To identify, among 11 crystals that contain arsenic, a crystal with a maximum zone-centre phonon frequency without LO shift of 166.7 cm⁻¹ to within 10.0 cm⁻¹, PBEsol calculations in GPAW are carried out for one candidate after another.

Earlier calculations give the bulk modulus of each candidate, as listed in the table below.

\begin{tabular}{lrr}
\hline
candidate & structure & bulk modulus (GPa) \\
\hline
In3As2P & I-4m2 & 60.18 \\
Y4As2S3 & P-6m2 & 69.61 \\
MgHgPb2As4 & I-4 & 47.86 \\
Al3SbAs2 & P3m1 & 64.48 \\
B4SbAsP2 & Pmm2 & 143.18 \\
Ga2BiAs & P3m1 & 52.62 \\
Al4Sb2AsP & P3m1 & 63.66 \\
Al2BSbAs2 & Imm2 & 80.09 \\
InB2Sb2As & Imm2 & 84.65 \\
CsSr2AsI2 & P-6m2 & 23.02 \\
Al2BSbAs2 & I-4m2 & 76.46 \\
\hline
\end{tabular}

The choice is guided by earlier results for crystals that contain arsenic, in which the maximum zone-centre phonon frequency without LO shift is mostly higher where the bulk modulus is higher.

1. For InB2Sb2As, the first crystal calculated, the maximum zone-centre phonon frequency without LO shift is 592.7 cm⁻¹.
2. As the result exceeds the target, the next candidate should have a lower bulk modulus. CsSr2AsI2, with 23.02 GPa, yields 167.0 cm⁻¹.

As the value lies within the tolerance of the target, this crystal is the one sought, found after two runs.